For MgGeN2 (P3m1), the question was which pressure would bring the change in volume per atom to -3.34 %, within 0.20 %. Runs with WC in Quantum ESPRESSO 7.5 were made to settle it. Calculations were limited to the settings 2, 4, 6 and 8 GPa.

A first run was made at 2 GPa. It gave -1.41 %. With the first run at the end of the available range and its result too high, every remaining candidate lay on one side. We took 4 GPa next and obtained -2.72 %. The last step went the right way but not far enough, so the next run was made further on, at 6 GPa. It gave -3.93 %. Between 4 GPa and 6 GPa there were no further settings to try. The target, -3.34 %, lay between their results, and both missed it by more than the tolerance. The closest result was -3.93 %, from 6 GPa. A linear interpolation reached the target at about 5.0 GPa.